Looking through crystals that contain sodium for a given maximum zone-centre phonon frequency without LO shift

So here's the problem: of 10 crystals that contain sodium, which one has a maximum zone-centre phonon frequency without LO shift of 329.88 cm⁻¹, to within 20.00 cm⁻¹? We'll compute the maximum zone-centre phonon frequency without LO shift one candidate at a time, with PBEsol in Quantum ESPRESSO. The table below lists the volume per atom for every candidate, taken from earlier calculations.

\begin{tabular}{lrr}
\hline
candidate & structure & volume per atom (Å³) \\
\hline
Na2IF & R-3m & 22.1 \\
Na3Sb & Fm-3m & 25.8 \\
NaTaSe3 & R3c & 23.7 \\
NaAgCl2 & P4/mmm & 20.9 \\
NaAgO & P4/nmm & 14.5 \\
NaNbS3 & R3c & 21.0 \\
Cs2NaInCl6 & Fm-3m & 28.9 \\
Na2LiSbO4 & P-6m2 & 13.1 \\
Na2SnAs2S6 & P-3 & 22.3 \\
Na2HCl & R-3m & 18.3 \\
\hline
\end{tabular}

Earlier results for crystals that contain sodium show that those with a larger volume per atom mostly have a lower maximum zone-centre phonon frequency without LO shift. That gives us a way to choose the next candidate.

We start with Na3Sb, and its maximum zone-centre phonon frequency without LO shift comes out at 165.26 cm⁻¹. We're under the target, so the next candidate should have a smaller volume per atom. NaNbS3 has 21.0 Å³, and it comes out at 460.00 cm⁻¹. The linear estimate says a volume per atom of about 23.1 Å³. The best match left is NaTaSe3, with 23.7 Å³, and it comes out at 277.21 cm⁻¹. Fitting a straight line through the last two results gives a volume per atom near 22.9 Å³. We pick Na2SnAs2S6, at 22.3 Å³, the nearest one left, and get 372.64 cm⁻¹. We've now done four runs, and it's worth stepping back. The pattern in the results, together with the search rule, points to a volume per atom between 22.3 Å³ and 23.7 Å³. When we check the candidates we haven't run yet, none of them has a value there. So we stop here without a match, and the closest result remains 372.64 cm⁻¹ for Na2SnAs2S6.